**Looking through crystals of space group P-4m2 for the target minimum direct gap**

We search 14 crystals of space group P-4m2 for one with a minimum direct gap of 3.3 eV, give or take 0.1 eV, running G0W0@PBE in VASP for one candidate at a time. Before these calculations, another method, PBEsol, relaxes the crystal structures.

We already have the mean atomic mass of each candidate, listed here:

```json
[
  {"candidate": "HfSnO4", "mean atomic mass (u)": 60.20},
  {"candidate": "ZnCdSe2", "mean atomic mass (u)": 83.93},
  {"candidate": "Al3GaSb4", "mean atomic mass (u)": 79.71},
  {"candidate": "MgZnO2", "mean atomic mass (u)": 30.42},
  {"candidate": "Zn4Te3Se", "mean atomic mass (u)": 90.41},
  {"candidate": "NbInO4", "mean atomic mass (u)": 45.29},
  {"candidate": "ZrHfTi2O8", "mean atomic mass (u)": 41.12},
  {"candidate": "MgZnS2", "mean atomic mass (u)": 38.45},
  {"candidate": "B2BiAs", "mean atomic mass (u)": 76.38},
  {"candidate": "MgZnSe2", "mean atomic mass (u)": 61.91},
  {"candidate": "MgZnTe2", "mean atomic mass (u)": 86.22},
  {"candidate": "Cd2TeS", "mean atomic mass (u)": 96.12},
  {"candidate": "NbGaO4", "mean atomic mass (u)": 37.77},
  {"candidate": "ScNbO4", "mean atomic mass (u)": 33.64}
]
```

The choice follows a trend from earlier results: in crystals of space group P-4m2, the mean atomic mass and minimum direct gap mostly move in opposite directions, so a higher mean atomic mass points to a smaller minimum direct gap.

We begin the search at NbGaO4, which yields 3.6 eV. The result lies above the target. Next is NbInO4, whose mean atomic mass is higher (45.29 u), and it yields 3.5 eV. A straight line through the last two results puts the target at a mean atomic mass of about 60.33 u. Of the candidates left, HfSnO4 comes nearest (60.20 u) and gives 3.3 eV. The result meets the target of 3.3 eV, so this crystal is the answer.